# Formation energy of ZrO2 (Pnma) as a function of share of O replaced by S

At which share of O replaced by S does the formation energy of ZrO2 (Pnma) come to -2.05 eV/atom, within 0.07 eV/atom? Calculations with SevenNet-l3i5 in SevenNet are used to answer this. Results can be obtained for 0, 25, 62.5, 75 and 100 %, and for no setting in between or beyond.

At 25 %, the first calculation gives -2.65 eV/atom. Too low so far. To find out which way to go, a second run is made at 75 %, with the result -1.85 eV/atom. Fitting a straight line to the last two results puts the target near 63 %. The run is made at 62.5 %, the nearest available setting, giving -2.02 eV/atom. This run is within the tolerance. No further settings are tried.